Search for a target degree of spin polarisation near the Fermi level among crystals of space group P3m1

Calculations with PW91 in SIESTA are used to find which of 10 crystals of space group P3m1 has a degree of spin polarisation near the Fermi level of 62 % to within 2 %, treating one candidate at a time. The geometries were not optimized with the present method. They had been relaxed with PBEsol in advance. The mean atomic mass is already known for each candidate and is listed in the following table.

| candidate | mean atomic mass (u) |
|---|---|
| CoCuPt | 105.85 |
| VFeC | 39.60 |
| Co2CuW | 91.31 |
| TaCo2Cu | 90.59 |
| TiCo2Cu | 57.32 |
| GaCuO2 | 41.32 |
| CoNiPt | 104.24 |
| NbCo2Cu | 68.58 |
| FeCoPt | 103.29 |
| AlCoPt | 93.67 |

The choice of the next candidate is guided by earlier results for crystals of space group P3m1, in which a higher mean atomic mass is mostly accompanied by a higher degree of spin polarisation near the Fermi level.

1. The first calculation concerns VFeC. Its degree of spin polarisation near the Fermi level comes out at 20 %.
2. This is below the target, so a crystal with a higher mean atomic mass is taken next. The choice is AlCoPt, whose mean atomic mass is 93.67 u, and it gives 34 %.
3. As the value is too low, a candidate with a higher mean atomic mass is selected, namely CoCuPt, with 105.85 u. Its result is 63 %.

This crystal is therefore the one sought, and the search ends here.